Using PBEsol in VASP, we will search for the biaxial strain in the (001) plane at which the density of NiCu4PdSn2 (Pmm2) comes to 10.010 g/cm³, allowing a deviation of 0.010 g/cm³. Before you choose, check which settings are available. The calculations exist only for -3, -2, -1 and 0 %.

Our first try is at 0 %, and it gives 9.807 g/cm³. So far the value is too low. Since stretching a crystal usually lowers its density, the next setting should lie on the side this points to, so we try -2 %. It gives 9.958 g/cm³. Using a straight line through the two latest results, the estimate is about -2.7 %. The closest setting we can use is -3 %, and it yields 10.013 g/cm³. Here the result matches the target of 10.010 g/cm³ within the tolerance, and the search ends.